Question: which of 13 crystals of space group I-42m that contain tellurium has a minimum optical phonon frequency of 42.8 cm⁻¹, within 1.0 cm⁻¹? The minimum optical phonon frequency is calculated for one candidate at a time, with r2SCAN in the unnamed plane-wave code. Known mean nearest-neighbour distance values for the candidates, from earlier calculations:

```
candidate,mean nearest-neighbour distance (Å)
InAgHg2Te4,2.809
ZnCu2GeTe4,2.580
NaMg2AlTe4,2.721
CdAg2GeTe4,2.693
Cu2HgSnTe4,2.643
MgCu2GeTe4,2.611
Mg2AlAuTe4,2.690
TlAgHg2Te4,2.814
MgAg2SnTe4,2.789
Li2CdSiTe4,2.620
Mg2AlAgTe4,2.695
CdCu2GeTe4,2.614
Mn2GaAgTe4,2.686
```

Choice of candidate uses a trend from earlier results: among crystals of space group I-42m that contain tellurium, those with a larger mean nearest-neighbour distance mostly have a lower minimum optical phonon frequency. Beginning with MgAg2SnTe4 gives 31.8 cm⁻¹. To bring the value up, Mg2AlAgTe4 is chosen (mean nearest-neighbour distance 2.695 Å, smaller). Result: 40.6 cm⁻¹. Linear estimate: target at a mean nearest-neighbour distance near 2.671 Å. Of the remaining candidates, Mn2GaAgTe4 at 2.686 Å comes closest. Result: 37.5 cm⁻¹. For Mn2GaAgTe4 the value went the wrong way. The mean nearest-neighbour distance alone does not decide the outcome. To bring the value up, Li2CdSiTe4 is chosen (mean nearest-neighbour distance 2.620 Å, smaller). Result: 43.1 cm⁻¹. This is the crystal that was looked for, so the search stops here.